Finding the share of Si replaced by V that gives SiC (zinc blende) a chosen lattice parameter a

The question is which share of Si replaced by V brings the lattice parameter a of SiC (zinc blende) to 4.389 Å within 0.002 Å. It is answered by runs with r2SCAN in VASP. Runs are possible only at 0, 3.7, 6.25 and 12.5 %.

The search begins at 6.25 %, which gives 4.372 Å. This is too low. One run does not show which way to go, so a second run follows at 0 %. It gives 4.355 Å. By a straight line through the last two results, the target lies at about 12.5 %. The nearest setting available is 12.5 %. There the result is 4.388 Å. This is within the tolerance. The search ends.